# The mean nearest-neighbour distance of crystals of two elements: a search for a target value

Out of 13 crystals of two elements, we look for a crystal whose mean nearest-neighbour distance comes to 1.933 Å, allowing 0.040 Å. Its mean nearest-neighbour distance is computed candidate by candidate with PBE in Quantum ESPRESSO.

For each candidate, the mean atomic mass is known in advance, as shown in the following table.

\begin{tabular}{lrr}
\hline
candidate & structure & mean atomic mass (u) \\
\hline
Li3In2 & R-3m & 50 \\
CrSb & NiAs type & 87 \\
BiS2 & C2/m & 91 \\
Al2Ir & P4/mmm & 82 \\
ZrHf3 & P-6m2 & 157 \\
Mn2N & Pbcn & 41 \\
Nb5Ge3 & I4/mcm & 85 \\
TlS & I4/mcm & 118 \\
V2H & C2/m & 34 \\
AlNi3 & Fm-3m & 51 \\
VW & CsCl type & 117 \\
ZnTe & zinc blende & 96 \\
BiF3 & ReO3 type & 66 \\
\hline
\end{tabular}

The choice of candidates is guided by what earlier results show for crystals of two elements, namely that those with a higher mean atomic mass mostly have a larger mean nearest-neighbour distance. Our first calculation is for VW, and it returns a mean nearest-neighbour distance of 2.667 Å. Since the value lies above the target, we turn to a crystal with a lower mean atomic mass, namely Li3In2 with 50 u, and obtain 2.854 Å. The calculation for Li3In2 goes against the rule of thumb, since the result moved away from the target. Other factors besides the mean atomic mass matter, but we continue the search. Because the last value is too high, the next candidate should have a lower mean atomic mass. V2H, at 34 u, is chosen and yields 1.793 Å. A linear estimate from the last two results places the target at a mean atomic mass of roughly 36 u. Among those left, Mn2N, with 41 u, is nearest, and its result is 1.922 Å. This crystal is therefore the one the search was looking for.